Searching crystals that contain arsenic for a target elastic constant C12

Using PBEsol in VASP 6.6.1, we go through 9 crystals that contain arsenic one by one, looking for an elastic constant C12 of 20 GPa within 3 GPa. Earlier calculations give the mean nearest-neighbour distance of each candidate, listed below.

| candidate | mean nearest-neighbour distance (Å) |
|---|---|
| AlIn2As3 (P-3m1) | 2.7266 |
| NiAsS (P2_13) | 2.3096 |
| Ca3GeAs (Pm-3m) | 2.9411 |
| Al3Ga3Sb5As (P3m1) | 2.6030 |
| KSr2AsI2 (P-6m2) | 3.2810 |
| MgHgGe2As4 (I-4) | 2.4898 |
| LaAsO4 (I4_1/a) | 1.8457 |
| Na3AsS4 (P-43m) | 2.4121 |
| In2CdSnAs4 (I-42m) | 2.6290 |

Among crystals that contain arsenic, a larger mean nearest-neighbour distance has mostly gone with a lower elastic constant C12 in earlier results. We use that to guide the choice.

1. Our first calculation is for Al3Ga3Sb5As and gives 38 GPa.
2. Being too high, this points towards a larger mean nearest-neighbour distance. The candidate AlIn2As3, with a mean nearest-neighbour distance of 2.7266 Å, gives 55 GPa.
3. The step to AlIn2As3 went against expectations and away from the target. The mean nearest-neighbour distance alone does not decide the outcome, and we continue from here. Being too high, this points towards a larger mean nearest-neighbour distance. The candidate KSr2AsI2, with a mean nearest-neighbour distance of 3.2810 Å, gives 19 GPa.

This is the crystal we were looking for, so the search stops here.